The aim is to find the pressure for which CuAu (P4/mmm) has a Fermi velocity of 10.567 ×10⁵ m/s, to within 0.006 ×10⁵ m/s. Calculations with PBE, carried out in CP2K 2026.2, serve this purpose. The set of permitted settings comprises 0, 3, 6, 9 and 12 GPa and nothing beyond these.

At 12 GPa, the first run produces a value of 10.449 ×10⁵ m/s. A result below the target at the outermost setting leaves only one direction open for the search. The calculation proceeds to 9 GPa, which gives 10.478 ×10⁵ m/s.

According to a linear estimate from the last two runs, the target lies at about -0.2 GPa. The calculation is carried out at 0 GPa, the nearest available setting, and produces 10.564 ×10⁵ m/s. The target is thereby reached within the tolerance, and the search closes after three runs.

The following table summarizes all runs in the order in which they were performed.

| pressure (GPa) | mean Fermi velocity (×10⁵ m/s) |
|---|---|
| 12 | 10.449 |
| 9 | 10.478 |
| 0 | 10.564 |